**A prescribed minimum direct gap for GaAlP2 (R3m) and the biaxial strain in the (0001) plane required to reach it**

Calculations with PBEsol, performed with VASP, are used to establish at which biaxial strain in the (0001) plane the minimum direct gap of GaAlP2 (R3m) comes to 0.954 eV within 0.040 eV. The settings open to calculation are restricted to 0, +1.2, +2.4 and +3.6 %.

A value of 1.798 eV results from the first run, at 0 %. The first run was made at the outermost setting available, and the value it gave lies above the target. Only settings on one side therefore remain, and the next run is made at +2.4 %, which gives 1.236 eV.

From a straight line through the two most recent results, the target is expected at about +3.6 %. At +3.6 %, the closest setting available, 0.977 eV is obtained. With this result the target of 0.954 eV is reached within the tolerance, and the search is ended.

The following table records all of the runs described above, in chronological order.

```
strain (%),minimum direct gap (eV)
0,1.798
2.4,1.236
3.6,0.977
```